**Screening of crystals with the wurtzite structure by bulk modulus**

This section searches 9 crystals with the wurtzite structure for a bulk modulus of 126 GPa, with a tolerance of 6 GPa. Each candidate is calculated in turn with r2SCAN using VASP.

Earlier calculations provide the mean nearest-neighbour distance for all candidates. These values are collected below.

| candidate | mean nearest-neighbour distance (Å) |
|---|---|
| CdS | 2.5466 |
| GeSn | 2.6489 |
| HgTe | 2.8483 |
| GaN | 1.9492 |
| CdTe | 2.8397 |
| GeC | 1.9757 |
| GaAs | 2.4511 |
| SiSn | 2.6002 |
| InAs | 2.6427 |

Within crystals with the wurtzite structure, earlier results link a larger mean nearest-neighbour distance to a smaller value of bulk modulus in most cases. The candidates are chosen accordingly. The search starts with InAs, whose bulk modulus comes out as 57 GPa. The result lies below the target. The search therefore moves to GaAs, whose mean nearest-neighbour distance is smaller at 2.4511 Å, and obtains 73 GPa. Because the result is too low, GeC is calculated next. Its mean nearest-neighbour distance of 1.9757 Å is smaller, and it yields 189 GPa. The search ends without a match. According to the results obtained and the rule guiding the search, the wanted crystal should have a mean nearest-neighbour distance between 1.9757 Å and 2.4511 Å, yet no candidate still untried falls in this range. The nearest value, 73 GPa, belongs to GaAs.